**Choosing the biaxial strain in the (0001) plane that gives ZrHfTiN3 (P3m1) a wanted mean nearest-neighbour distance**

The task is to find the biaxial strain in the (0001) plane that gives ZrHfTiN3 (P3m1) a mean nearest-neighbour distance of 2.177 Å. The result may differ from the target by 0.003 Å. Each run uses PBEsol in VASP. The available settings are limited to -3, -1.5, 0, +1.5 and +3 %.

The search starts at 0 %. The result is 2.191 Å.

The current value is too high. From physics, stretching a crystal usually moves its atoms apart. The search therefore moves to −1.5 %. This run gives 2.177 Å. The result falls inside the tolerance. The search is complete.